**Finding the strain along [100] under uniaxial stress that gives HfVN2 (P4/mmm) the wanted net spin moment per atom**

Using LDA in FLEUR, I search for the strain along [100] under uniaxial stress at which the net spin moment per atom of HfVN2 (P4/mmm) equals 0.00 μB, within 0.01 μB. The geometries were fixed in advance by a relaxation with PBE, and these calculations used them as they were. I can only run the calculation at the following settings: -3.6, -2.4, -1.2 and 0 %.

My first run is at −1.2 %. The result is 0.07 μB. Since the result lies above the target and one run says nothing about the direction, I add a run at −3.6 %, which gives 0.00 μB. This is within the tolerance, so the search ends here.